**Tuning the volume per atom of SiGe2C (Pmn2_1) by share of Ge replaced by Sn**

For SiGe2C (Pmn2_1), we look for the share of Ge replaced by Sn that brings the volume per atom to 16.90 Å³, allowing a tolerance of 0.10 Å³. Each run is a calculation with r2SCAN in VASP. The calculations are limited to a fixed set of settings, namely 0, 37.5, 50, 87.5 and 100 %, and no values in between are available.

The first calculation is done at 37.5 %. It gives 16.57 Å³. The result lies below the target, and one run alone does not tell us the direction. At 87.5 % we get 18.51 Å³. Treating the last two runs as lying on a straight line, the target falls at about 46 %. At 50 %, the nearest available setting, we find 16.92 Å³. The result is close enough to the target of 16.90 Å³, and no further runs are needed.